### Dependence of the density of GaIn3AsP3 (Pmm2) on biaxial strain in the (001) plane

To locate the biaxial strain in the (001) plane that brings the density of GaIn3AsP3 (Pmm2) to 4.97 g/cm³ (tolerance 0.01 g/cm³), we carried out a series of PBEsol calculations with Quantum ESPRESSO. Calculations are available only at the following settings: -2.4, -1.2, 0, +1.2 and +2.4 %.

At 0 %, the calculation gives 4.92 g/cm³. It is known that stretching a crystal usually lowers its density. As the value so far was too low, the search moved to −2.4 %, where the result was 5.04 g/cm³. The straight line through the last two points meets the target at roughly −1.0 %. We therefore ran −1.2 %, the nearest available setting, and obtained 4.98 g/cm³. With 4.98 g/cm³ at −1.2 %, the target of 4.97 g/cm³ is reached after three runs.